Search over strain along [100] under uniaxial stress for a given volume per atom of BaPb3O4 (I4mm)

The aim is to find the strain along [100] under uniaxial stress at which the volume per atom of BaPb3O4 (I4mm) reaches 20.28 Å³, within 0.01 Å³. This is determined from PBEsol calculations in the unnamed code. Results can be obtained for -0.75, 0, +0.75 and +1.5 %, and for no setting in between or beyond.

The first run, at 0 %, gives 20.44 Å³.

This is above the target, and one run does not show which direction lowers it, so a second run is made at -0.75 %. It gives 20.50 Å³.

Fitting a straight line to the last two results puts the target near +2.00 %. The run is made at +1.5 %, the nearest available setting, giving 20.28 Å³.

The value falls inside the tolerance, which ends the search.